The aim is to find, among 11 crystals of three elements, one whose shear modulus is 112 GPa within 3 GPa. Candidates are done one at a time, with PET-OMat-S in UPET.

Earlier calculations give the mean nearest-neighbour distance for each candidate. They are listed below.

| candidate | structure | mean nearest-neighbour distance (Å) |
|---|---|---|
| NaLaPt10 | P6/mmm | 2.7626 |
| NaAuSe | P4/nmm | 2.9146 |
| Co2PtGe6 | Immm | 2.4742 |
| ZnGeO3 | R-3 | 1.9248 |
| Fe2CoRh | Heusler | 2.5420 |
| VWN2 | Pmm2 | 2.1267 |
| AlW2N | P6_3/mmc | 2.3375 |
| Si7Ge4Sn3 | Cm | 2.4480 |
| ZrCo2Si2 | I4/mmm | 2.3735 |
| Hf4Te3S5 | Cm | 2.6308 |
| Co2RuSi6 | P-3m1 | 2.3194 |

Among crystals of three elements, those with a larger mean nearest-neighbour distance mostly have a lower shear modulus. Earlier results show this. The search uses it.

Fe2CoRh goes first and gives 49 GPa.

The result is below the target, so a crystal with a smaller mean nearest-neighbour distance comes next. This is VWN2, with 2.1267 Å. Its result is 202 GPa.

A straight line through the last two results puts the target at a mean nearest-neighbour distance of about 2.3710 Å. Of the candidates left, ZrCo2Si2 is closest, at 2.3735 Å. It gives 99 GPa.

By a straight line through the last two results, the target lies near a mean nearest-neighbour distance of 2.3424 Å. AlW2N comes closest among the rest (2.3375 Å) and gives 111 GPa.

This crystal meets the target of 112 GPa. The search stops here.